# GeTe (R3m): adjusting biaxial strain in the (0001) plane to reach a given minimum optical phonon frequency

Using VASP 6.6.1 at the PBEsol level, we searched for the biaxial strain in the (0001) plane giving GeTe (R3m) a minimum optical phonon frequency of 75.67 cm⁻¹, within 3.00 cm⁻¹. The settings open to us are limited to -2, -1, 0, +1 and +2 %.

The first run, at +1 %, gives 59.30 cm⁻¹.

Too low, but a single run gives no direction, so we added a run at 0 %. It gives 74.03 cm⁻¹.

This is close enough to 75.67 cm⁻¹, and the search ends after two runs.